Question: at which biaxial strain in the (001) plane does the mean nearest-neighbour distance of InP (zinc blende) reach 2.535 Å, within 0.001 Å? The answer is obtained from PBEsol calculations in VASP. Calculations are available only at -1.5, -0.75, 0, +0.75 and +1.5 %.

An initial calculation at 0 % gives 2.546 Å. The result is too high. The next setting, −0.75 %, was taken on the side indicated by the fact that stretching a crystal usually moves its atoms apart. It gave 2.540 Å. A straight line through the last two runs reaches the target at about −1.38 %. The nearest available setting is −1.5 %, which gives 2.535 Å. This meets the target within the tolerance. No further runs were made.